The following runs, performed with r2SCAN in the unnamed code, seek the biaxial strain in the (0001) plane that brings the volume per atom of Ni3Sn2S2 (R-3m) to 16.616 Å³, with a tolerance of 0.030 Å³. Calculations are available only at the following settings: -0.75, 0, +0.75 and +1.5 %.

Starting at +0.75 %, the value obtained is 16.460 Å³.

So far the result is too low. It is known that stretching a crystal usually gives it more volume. The search therefore moves to +1.5 %, which yields 16.630 Å³. At +1.5 % the result, 16.630 Å³, lies within the tolerance of the target, and the search ends after two runs.